Goal: a band gap of 5.58 eV for Li8HfO6 (R-3), within 0.01 eV, by choice of biaxial strain in the (0001) plane. The runs are done with PBEsol in CP2K 2026.2. The calculations can be set up for the following settings and no others: -0.8, 0, +0.8 and +1.6 %.

At +1.6 %, the first calculation yields 5.43 eV. The first result, taken at an end of the range, was too low. This leaves only one direction open. Running with +0.8 % gives 5.55 eV.

The step helped but was too small. At 0 % the result is 5.58 eV. This meets the target of 5.58 eV within the tolerance, and the search stops.